# Selection of a crystal by volume per atom from crystals of space group P4/mbm

One candidate at a time, PBE calculations in VASP give the volume per atom of 14 crystals of space group P4/mbm, until one reaches 22.8 Å³ within 0.7 Å³. Each candidate's mean atomic mass is already available, as listed below.

| candidate | mean atomic mass (u) |
|---|---|
| In | 115 |
| Hf2SnTe2 | 146 |
| SiGe2N2 | 40 |
| Zr2OF2 | 47 |
| Zr2Cl | 73 |
| Si2Sb | 59 |
| AlH3 | 8 |
| CuH2 | 22 |
| KTaS3 | 63 |
| Ge2Sb2Se | 94 |
| LiAlH3 | 7 |
| Zr3P2 | 67 |
| B3F2 | 14 |
| K2ZrO2 | 40 |

For crystals of space group P4/mbm, earlier results show mean atomic masses and volumes per atom rising together in most cases, and the choice of candidates follows this. The volume per atom of SiGe2N2, the first candidate, comes out as 14.4 Å³. The result is too low. Next is Ge2Sb2Se, whose mean atomic mass is higher (94 u), giving 23.8 Å³. Linear estimation from the last two results suggests a mean atomic mass near 88 u. Among the remaining crystals, Zr2Cl with 73 u is closest and gives 26.3 Å³. With Zr2Cl, the result moved away from the target despite its mean atomic mass. The mean atomic mass is thus only a partial guide, and the search proceeds. To lower the result, Zr2OF2 is chosen for its lower mean atomic mass of 47 u. It gives 15.5 Å³. Since the value falls short of the target, KTaS3 follows, with a higher mean atomic mass (63 u) and a result of 22.7 Å³. This is within tolerance of the target, 22.8 Å³, so this crystal is the one sought. The search took five runs.